Calculations with rSCAN in GPAW were used to find the biaxial strain in its plane at which the ionisation energy of PtS2 (single layer) is 6.707 eV, within 0.005 eV. Only 0, +1.2, +2.4 and +4.8 % can be run, and nothing in between.

A first run at 0 % yields 6.720 eV. Result of the first run is too high, and it was taken at the outermost setting. The search therefore continues on the only side left, with +2.4 %, giving 6.679 eV. From a linear estimate the target lies at about +0.8 %, so next is +1.2 %, the closest available. It gives 6.708 eV. That is close enough to 6.707 eV to be within the tolerance, so no further runs are needed.

Below is the complete record of runs, in chronological order.

| strain (%) | ionisation energy (eV) |
|---|---|
| 0 | 6.720 |
| 2.4 | 6.679 |
| 1.2 | 6.708 |